# Search over biaxial strain in the (0001) plane for a given density of VWSe2S2 (P-6m2)

The runs below seek the biaxial strain in the (0001) plane at which VWSe2S2 (P-6m2) has a density of 6.979 g/cm³, within 0.020 g/cm³. All of them were carried out with PBE+D3(BJ) in GPAW. Because runs are possible only at -3, -2, -1 and 0 %, any setting outside this list lies beyond what the data set can address.

The initial run is made at -1 % and gives 7.032 g/cm³.

The result up to here was too high. Given that stretching a crystal usually lowers its density, the appropriate next setting was 0 %, and it gave 6.924 g/cm³.

Although the target of 6.979 g/cm³ lies between the results of -1 % and 0 %, which are neighbours among the available settings, neither result is within the tolerance, so no setting was found. Of the two, -1 % is closer, at 7.032 g/cm³, and a straight line through both results reaches the target near -0.5 %.